### Picking out a crystal with the right band gap from crystals of space group P-3m1

Here we search among 12 crystals of space group P-3m1 for a band gap of 1.96 eV. A result within 0.20 eV counts as a match. We calculate the candidates one after another with r2SCAN in the unnamed plane-wave code. Before we begin, it helps to look at the shortest interatomic distance of each candidate. The values come from earlier calculations and are shown below.

```
candidate	shortest distance (Å)
CaSi2	2.39
Rb2GeF6	1.81
Ba3As2	3.28
BaMg2FeH8	1.56
ScAgSe2	2.72
Ba2MgH6	1.97
MgAl2C2	2.00
KScMo2O8	1.72
Ca3P2	2.80
Ga2S3	2.33
La2O3	2.37
Fe2Si	2.35
```

Earlier results for crystals of space group P-3m1 show that those with a larger shortest interatomic distance mostly have a smaller band gap. We can use this to guide our choice among the candidates.

1. First we take Ga2S3, for which the band gap is 0.71 eV.
2. Too low, so next comes MgAl2C2 with a smaller shortest interatomic distance of 2.00 Å, giving 2.13 eV.

This lies close enough to 1.96 eV, so the search ends with this crystal after two runs.